**Target density for Zr4Hf3C2N5 (I4mm): search over biaxial strain in the (001) plane**

Calculations with PET-MAD-S 1.6 in UPET are used to determine the biaxial strain in the (001) plane at which the density of Zr4Hf3C2N5 (I4mm) equals 9.40 g/cm³, within 0.02 g/cm³. Calculations are available only at the following settings: -0.8, 0, +0.8 and +1.6 %.

Run 1 is made at 0 % and gives 9.67 g/cm³.

It is known that stretching a crystal usually lowers its density. As the value was too high, the search moved to +0.8 %, and the result was 9.54 g/cm³.

A linear estimate based on the last two runs points to about +1.66 %, and the nearest available setting, +1.6 %, yields 9.41 g/cm³.

The result agrees with the target of 9.40 g/cm³ within the tolerance, so no further runs were made.